Searching crystals that contain indium for a chosen band gap

The goal is a crystal with a band gap of 0.768 eV, within 0.090 eV, from a pool of 11 crystals that contain indium. Calculations with AM05, run in VASP, check the candidates one by one. The atomic positions and cell shapes were taken from PBEsol relaxations done beforehand. The following table lists the known mean atomic mass of each candidate.

| candidate | mean atomic mass (u) |
|---|---|
| AlGaIn4Sb2As4 (C2) | 92 |
| YInO3 (R32) | 50 |
| In2TlP3 (P3m1) | 88 |
| GaInO3 (R-3) | 47 |
| In5As3N2 (C2) | 83 |
| AlGaIn2O6 (R3) | 42 |
| Al3Ga2InN6 (P3m1) | 35 |
| Ga3In2P5 (R3m) | 59 |
| Ga4InAs2P3 (R3m) | 64 |
| ScGa2In3N6 (Cm) | 51 |
| Zr2InCuAu (Cmmm) | 112 |

Within crystals that contain indium, earlier results link a higher mean atomic mass to a smaller band gap in most cases. That link steers the choice.

The first candidate is AlGaIn2O6, with a band gap of 2.136 eV. The value is above the target, so the next choice is In5As3N2, with a higher mean atomic mass of 83 u, and it gives 0.000 eV. A straight-line estimate from the last two runs calls for a mean atomic mass of around 68 u. Next comes Ga4InAs2P3, the nearest remaining candidate at 64 u, which gives 0.819 eV. The value lies within the tolerance, which makes this crystal the answer to the search.